# Dependence of the volume per atom of ZrHfSe4 (P-4m2) on the pressure and choice of a working point

Target: a volume per atom of 22.936 Å³ for ZrHfSe4 (P-4m2), within 0.040 Å³, reached by adjusting the pressure. Method: WC, in SIESTA. We can perform runs at 0, 1, 2 and 3 GPa, but at no other settings.

The first run, at 0 GPa, gives 23.424 Å³. So far the result is too high. It is known that pressure lowers the volume per atom. The search therefore continues with 2 GPa, and the calculation returns 22.922 Å³. The deviation from the target is now within the tolerance. The search therefore ends after two runs. Interpolation between the calculated points suggests that 22.936 Å³ is met exactly at about 1.94 GPa.